# Selecting from crystals of two elements a crystal with a wanted volume per atom

Exercise: which of 11 crystals of two elements has a volume per atom of 10.97 Å³, within 0.50 Å³? The volume per atom is calculated with revPBE in SIESTA, one candidate at a time.

The mean atomic mass of each candidate is already known:

| candidate | structure | mean atomic mass (u) |
|---|---|---|
| LaGa2 | P6/mmm | 92.79 |
| Si2C | P-3m1 | 22.73 |
| FeMo | CsCl type | 75.90 |
| FeSi | P2_13 | 41.97 |
| Ni3Pt | Cu3Au type | 92.79 |
| CrB | I4_1/amd | 31.40 |
| CaGa2 | P6/mmm | 59.84 |
| HfTa2 | cubic Laves | 180.13 |
| MoGe | WC type | 84.29 |
| WO3 | P6/mmm | 57.96 |
| Pd2Ge | P6_3/mmc | 95.16 |

Earlier results for crystals of two elements show that a higher mean atomic mass mostly goes with a larger volume per atom. This guides the choice.

Candidate 1 is Ni3Pt, which gives 12.50 Å³.

To bring the value down, we choose a lower mean atomic mass. FeMo has 75.90 u and gives 13.98 Å³.

FeMo goes the wrong way, contrary to the rule of thumb. So mean atomic mass is not the whole story. We go on. To bring the value down, we choose a lower mean atomic mass. FeSi has 41.97 u and gives 11.19 Å³.

This is the crystal sought, found after three runs.